The task: find the biaxial strain in the (001) plane at which ZrO2 (P4_2/nmc) has a minimum direct gap of 4.38 eV, give or take 0.03 eV. Calculations with r2SCAN, run in Quantum ESPRESSO, will answer it. For the geometry, the structures were taken as relaxed earlier with PBE. Keep in mind that runs can only be done at the following settings: -2, -1, 0, +1 and +2 %.

The first calculation, at 0 %, gives 4.72 eV. That is too high. With only one run, we do not yet know which way to go, so a second run is made at +1 %. It gives 4.57 eV.

Using a straight line through the two latest results, the estimate is about +2.3 %. The closest setting we can use is +2 %, and it yields 4.36 eV. Here the result matches the target of 4.38 eV within the tolerance, and the search ends.